We look for an elastic constant C12 of 234.40 GPa, within 1.00 GPa, among 8 crystals of the Cu3Au type that contain ruthenium. Each candidate is calculated separately. The method is r2SCAN, the program VASP 6.6.1. We already have the formation energy for all candidates from earlier calculations. They are listed below.

```json
[
  {"candidate": "Ni3Ru", "formation energy (eV/atom)": 0.200},
  {"candidate": "TaRu3", "formation energy (eV/atom)": -0.197},
  {"candidate": "GaRu3", "formation energy (eV/atom)": 0.157},
  {"candidate": "Pd3Ru", "formation energy (eV/atom)": 0.228},
  {"candidate": "VRu3", "formation energy (eV/atom)": -0.094},
  {"candidate": "PtRu3", "formation energy (eV/atom)": 0.059},
  {"candidate": "Ru3Sb", "formation energy (eV/atom)": 0.313},
  {"candidate": "Pt3Ru", "formation energy (eV/atom)": 0.069}
]
```

Earlier results hold a useful hint for crystals of the Cu3Au type that contain ruthenium. Those with a higher formation energy tend to have a lower elastic constant C12. So the formation energy guides the search. First we calculate Pd3Ru. Its elastic constant C12 is 184.04 GPa. This lies below the target. So we move to a lower formation energy. TaRu3 has −0.197 eV/atom and gives 241.94 GPa. Linear estimate puts the formation energy at about −0.142 eV/atom, so VRu3 (−0.094 eV/atom) is next. It gives 237.23 GPa. This is too high. So we pick a crystal with a higher formation energy: Pt3Ru, with 0.069 eV/atom. It gives 234.56 GPa. So this is the crystal we were looking for.